We want the share of In replaced by Ga at which In2SeS (P-6m2) has a density of 5.27 g/cm³, give or take 0.03 g/cm³. To find it we run LDA calculations with CP2K. What we have to work with is a fixed set of settings, namely 0, 25, 50, 75 and 100 %.

First we try 25 %. That gives 5.16 g/cm³. That is too low, and from a single run we can't tell which way to move, so the second run goes at 0 %. It gives 5.28 g/cm³. This lands close enough to 5.27 g/cm³, so we are done after two runs.